Effective hole mass search among crystals that contain iodine

Goal: an effective hole mass of 0.576 mₑ, within 0.050 mₑ, among 9 crystals that contain iodine. Method PBE+D3, program CP2K, one crystal per run.

Candidates with their minimum direct gap, as calculated before:

| candidate | structure | minimum direct gap (eV) |
|---|---|---|
| Cs3HI2 | P4/mmm | 3.0 |
| SrPbI2F2 | R-3m | 3.1 |
| CsPbI3 | cubic perovskite | 1.1 |
| TlPbI3 | cubic perovskite | 1.2 |
| Cs2BaPbI6 | P4/mmm | 1.8 |
| CaLi4Se2I2 | P4/mmm | 2.5 |
| CuAgHgI4 | P222 | 0.6 |
| RbPbI2Br | P4/mmm | 1.1 |
| Ag2PbAsI | P3m1 | 0.7 |

Earlier results for crystals that contain iodine show that a larger minimum direct gap mostly goes with a larger effective hole mass. This guides the choice of candidates here. SrPbI2F2 first. Result 1.336 mₑ. Too high, so the search moves to a smaller minimum direct gap. Cs2BaPbI6, with 1.8 eV, gives 0.241 mₑ. Linear estimate puts the minimum direct gap at about 2.2 eV, so CaLi4Se2I2 (2.5 eV) is next. It gives 0.602 mₑ. This crystal fits. No further candidates checked.